The question addressed here is what biaxial strain in the (001) plane gives CaS (rock salt) a strain normal to the plane of 0.3 %, within 0.1 %. It is answered by a sequence of optB88-vdW calculations in VASP. Calculations are available only at the following settings: -1.5, -0.75, +0.75 and +1.5 %.

Starting at +0.75 %, the value obtained is -0.2 %. So far the result is too low. It is known that a crystal that is stretched in a plane usually gets thinner across it. The search therefore moves to -0.75 %, which yields 0.2 %. With this result inside the tolerance, the search is complete after two runs.